# A search of crystals of space group P-6m2 for a given longitudinal speed of sound

The target is a longitudinal speed of sound of 3.51 km/s, within 0.10 km/s. The candidates are 10 crystals of space group P-6m2. They are calculated one after the other with PBE in SIESTA. The table lists the volume per atom of each candidate from earlier calculations.

```
candidate,volume per atom (Å³)
TiMoSi2,15.05
LaPtSb,26.09
TaVN2,9.89
HfMoN2,11.00
Sc2Te2Se,31.16
CdCu2Sn,19.36
Ti4TeSe3,18.61
Li6SeC,13.78
Li6CS,12.65
Ti2PI,19.31
```

The choice is guided by earlier results. For crystals of space group P-6m2, a larger volume per atom mostly means a lower longitudinal speed of sound. Li6CS is calculated first and gives 7.03 km/s. Above target. We move to a larger volume per atom and calculate LaPtSb, at 26.09 Å³. This gives 3.54 km/s. This is within the tolerance. The search is complete.